## Finding the pressure that gives Zr3TiS8 (Amm2) a chosen volume per atom

Problem: find the pressure for which the calculated volume per atom of Zr3TiS8 (Amm2) lies within 0.05 Å³ of 19.78 Å³. Method: PBE, in GPAW 26.7.0. Only the following settings are available for runs: 0, 1.5, 3 and 4.5 GPa.

The first run, at 0 GPa, gives 20.12 Å³. Because pressure lowers the volume per atom, a result that is too high points toward 1.5 GPa. Running at 1.5 GPa, we obtain 19.80 Å³. This result is close enough to the target of 19.78 Å³, and we stop here after two runs.